We're looking among 9 crystals that contain caesium for one with a band gap of 1.570 eV, to within 0.100 eV. We work through them one by one, using SCAN in GPAW 26.7.0. All structures had already been relaxed with r2SCAN before these calculations. The table below gives the mean atomic mass for all candidates, known in advance.

\begin{tabular}{lr}
\hline
candidate & mean atomic mass (u) \\
\hline
Cs2TeBr6 (Fm-3m) & 96.98 \\
Cs2SnF6 (Fm-3m) & 55.39 \\
CsAsI4 (Cmmm) & 119.24 \\
CsCd4AsN2 (P4/mmm) & 85.69 \\
CsAsBr4 (Cmmm) & 87.91 \\
Cs2PtBr6 (Fm-3m) & 104.48 \\
CsGeBrCl2 (Cm) & 71.27 \\
CsCdBr3 (cubic perovskite) & 97.01 \\
Cs3Bi2AsF18 (P-3) & 51.40 \\
\hline
\end{tabular}

In crystals that contain caesium, the trend from earlier results is that the band gap is mostly smaller where the mean atomic mass is higher. We'll let that guide the choice.

We start with Cs2TeBr6, and its band gap comes out at 2.176 eV.

Since the result is above the target, we pick Cs2PtBr6 with its higher mean atomic mass of 104.48 u. That gives 1.663 eV.

So this is the crystal we were looking for.